Protocol: selecting one of the films with (11-20) faces by its density of states near the Fermi level

The question is which of 12 films with (11-20) faces has a density of states near the Fermi level of 2.03 states/eV per atom, within 0.04 states/eV per atom. I calculate the density of states near the Fermi level for one candidate at a time with PBEsol in GPAW.

For each candidate the mean nearest-neighbour distance is available from earlier calculations and is listed here.

| candidate | crystal structure | film | mean nearest-neighbour distance (Å) |
|---|---|---|---|
| CdCuS2(11-20) | P3m1 | 5.7 Å | 2.2708 |
| AlAg(11-20) | R-3m | 10.2 Å | 2.7207 |
| Ca6Mg4N5(11-20) | – | 9 Å, Mg at the surface | 2.1469 |
| CoRh(11-20) | R-3m | 5.2 Å | 2.4541 |
| NbGaC2(11-20) | P-3m1 | 8.8 Å | 2.0131 |
| WMoC2(11-20) | P-6m2 | 4.3 Å | 2.0709 |
| TaMoC2(11-20) | P-6m2 | 5.9 Å | 2.0738 |
| Co2AsI(11-20) | P-6m2 | 10.8 Å | 2.3860 |
| Ti2SiGe(11-20) | P-6m2 | 7.0 Å | 2.4436 |
| LaY2(11-20) | P-6m2 | 5.4 Å | 3.4061 |
| IrMo(11-20) | WC type | 5.5 Å | 2.5886 |
| CaAlSi(11-20) | P-6m2 | 4.2 Å | 2.6334 |

Earlier results for films with (11-20) faces show that those with a larger mean nearest-neighbour distance mostly have a higher density of states near the Fermi level. I use this to guide the choice of the next candidate. The first candidate is CoRh(11-20), which gives 1.41 states/eV per atom. The value is below the target. I move to AlAg(11-20), whose mean nearest-neighbour distance is larger (2.7207 Å), and obtain 0.40 states/eV per atom. For AlAg(11-20), the value went the wrong way, contrary to the rule of thumb, so the mean nearest-neighbour distance does not decide everything. I go on. With the result below the target, I go to a larger mean nearest-neighbour distance and calculate LaY2(11-20) (3.4061 Å). It gives 2.03 states/eV per atom. This crystal is the one I was looking for, so the search ends here.